## Search of crystals that contain tantalum by formation energy

We look for a crystal with a formation energy of -2.346 eV/atom, allowing 0.100 eV/atom. There are 13 candidates, all crystals that contain tantalum. The calculations use MACE-MPA-0 in MACE, one candidate at a time.

We already have the mean nearest-neighbour distance of each candidate from earlier calculations. They are listed below.

```
candidate            mean nearest-neighbour distance (Å)
ScTaGa2Ni2 (Pmc2_1)                               2.5083
HfTa3Si4 (Pmm2)                                   2.6140
TaW (R-3m)                                        2.7936
Na2ScTa2O8 (P4/mmm)                               2.1959
Ta4V (Fmmm)                                       2.7410
TaC (NiAs type)                                   2.2753
TaMoN2 (P-3m1)                                    2.2092
HfTaSi2 (Pmmm)                                    2.6477
HfTaC2 (P4/mmm)                                   2.2707
Ta3Al5W2 (P4/mmm)                                 2.7831
Li2Ta2CdO7 (I4/mmm)                               2.0477
Y2Ta2O9 (C2/m)                                    1.9934
Ta2VMn (P2/m)                                     2.6308
```

Among crystals that contain tantalum, earlier results link mean nearest-neighbour distance and formation energy. A larger mean nearest-neighbour distance mostly means a higher formation energy. We pick candidates on that basis.

We begin with Ta3Al5W2 and get -0.097 eV/atom. The value is too high. A smaller mean nearest-neighbour distance should help, so we try Na2ScTa2O8 (2.1959 Å). It gives -2.378 eV/atom. This crystal fits. The search stops here.